Density of states near the Fermi level among crystals of space group R-3m

Question: which of 13 crystals of space group R-3m has a density of states near the Fermi level of 0.18 states/eV per atom, within 0.04 states/eV per atom? The density of states near the Fermi level is calculated with WC in GPAW 26.7.0, one candidate at a time. Earlier calculations give the volume per atom of each candidate:

| candidate | volume per atom (Å³) |
|---|---|
| Ni2SeS | 13.69 |
| AlCu | 13.43 |
| Ga2TeS | 20.93 |
| AlCo | 12.05 |
| MgTe2 | 32.26 |
| MgSe2 | 24.59 |
| NbW | 17.02 |
| TaNb | 18.13 |
| GaHgSe2 | 21.38 |
| AuSn | 22.49 |
| Zn2SeS | 17.08 |
| CrFe3 | 11.01 |
| Fe6SiPb | 12.31 |

In crystals of space group R-3m, the density of states near the Fermi level is mostly lower where the volume per atom is larger. Earlier results show this, and we use it to choose. First candidate: Fe6SiPb, giving 0.82 states/eV per atom. Since the result is too high, the next candidate has a larger volume per atom. This is GaHgSe2, with 21.38 Å³. Its result: 0.19 states/eV per atom. This crystal matches the target 0.18 states/eV per atom. The search stops after two runs.